Objective: find the biaxial strain in the (001) plane at which the volume per atom of Li2CoCl4 (Cmmm) reaches 19.08 Å³ within 0.09 Å³. Each run is a MACE-MPA-0 calculation in MACE. Runs are available only at the following settings: -4.5, -3, -1.5 and 0 %.

Run 1, at 0 %: 19.74 Å³. Because stretching a crystal usually gives it more volume, and the value obtained so far is too high, the search moves to -1.5 %. This run gives 19.29 Å³. Direction correct, step insufficient. Next run at -3 %: 18.84 Å³. Since the target of 19.08 Å³ lies between the results for the adjacent settings -3 % and -1.5 %, and neither is within the tolerance, the search stops here. Best result: -1.5 %, with 19.29 Å³. The straight line joining both results crosses the target at roughly -2.2 %.